# Finding the pressure that gives Si5SnC6 (P3m1) a chosen lattice parameter a

Which pressure gives Si5SnC6 (P3m1) a lattice parameter a of 3.1350 Å, within 0.0010 Å? We find out by calculation with r2SCAN in the unnamed plane-wave code. Only the settings 0, 1.5, 3, 4.5 and 6 GPa are open to us.

The search starts at 1.5 GPa, which gives 3.1525 Å. At this point the value is too high. A known fact helps here: pressure usually shortens the lattice parameters. It points the search toward 4.5 GPa. The value for 4.5 GPa is 3.1378 Å. We moved in the right direction, but too little. The next setting, 6 GPa, goes further. The result is 3.1307 Å. 4.5 GPa and 6 GPa are neighbouring settings. The target of 3.1350 Å lies between their results. Neither result is within the tolerance. The closest run is 4.5 GPa, at 3.1378 Å. A straight line between the two results reaches the target at about 5.1 GPa.